The question addressed by these PBEsol calculations in VASP 6.6.1 is at which biaxial strain in the (001) plane the strain normal to the plane of ScInSe3 (I-4m2) equals 1.6 %, within a tolerance of 0.2 %. Only the settings -3, -1.5, +1.5 and +3 % were available for the runs.

The first run, at +1.5 %, gives -0.8 %. At this point the result is too low. It is known that a crystal that is stretched in a plane usually gets thinner across it. This points the search toward -1.5 %, where the value is 0.8 %.

A straight line through the last two runs reaches the target at about -3.0 %. The nearest available setting is -3 %, which gives 1.5 %. That value is close enough to the target of 1.6 %, and no further runs are needed.